## Setting the minimum direct gap of BPO4 (I-4) by strain along [100] under uniaxial stress

At what strain along [100] under uniaxial stress does the minimum direct gap of BPO4 (I-4) come to 7.732 eV, to within 0.004 eV? I looked for it with PBEsol, run in Quantum ESPRESSO. The structures were not relaxed with the method used here. That step was done with r2SCAN. The settings available to me are -0.5, 0, +0.5 and +1 %, and nothing in between.

I started at +1 %. That gives 7.642 eV.
My first run sat at the very end of the available settings. Its value came out too low. So the search can only move in one direction. I ran +0.5 % next. The result is 7.675 eV.
A linear estimate through the last two runs points to about −0.36 %. −0.5 % is the nearest setting available, and it gives 7.731 eV.
This one is within the tolerance. The search is finished.

I have put every run in the table below, in order.

\begin{tabular}{lr}
\hline
strain (\%) & minimum direct gap (eV) \\
\hline
1 & 7.642 \\
0.5 & 7.675 \\
-0.5 & 7.731 \\
\hline
\end{tabular}